**Control of mean nearest-neighbour distance in ZrSiO4 (P6_3mc) by biaxial strain in the (0001) plane**

In this example, runs with rigid-ion Morse in LAMMPS are made at different settings of biaxial strain in the (0001) plane until the mean nearest-neighbour distance of ZrSiO4 (P6_3mc) lies within 0.001 Å of 1.678 Å. The admissible settings are 0, +1, +2 and +3 %, and no values between them are computed.

A first calculation at +2 % gives 1.685 Å. Result so far: too high. Physical basis for the next step: stretching a crystal usually moves its atoms apart. Next setting: +1 %, giving 1.681 Å. A straight line through the last two points puts the target near +0.2 %. We run at 0 %, the nearest available setting, and obtain 1.678 Å. The target is reached within the tolerance after three runs, and the search ends here.